Search over biaxial strain in the (001) plane for a target mean nearest-neighbour distance of CoNiSi4 (P4/mmm)

At which biaxial strain in the (001) plane does the mean nearest-neighbour distance of CoNiSi4 (P4/mmm) come to 2.3271 Å, to within 0.0010 Å? Calculations with revPBE in SIESTA are used to find out. Settings other than -3.6, -2.4, -1.2 and 0 % cannot be run.

The first run, at 0 %, gives 2.3353 Å.
Given that the present value is too high and that stretching a crystal usually moves its atoms apart, the appropriate next setting is -1.2 %. It gives 2.3265 Å.
This is within the tolerance, and the search ends.
By interpolation between the calculated points, exactly 2.3271 Å corresponds to roughly -1.12 %.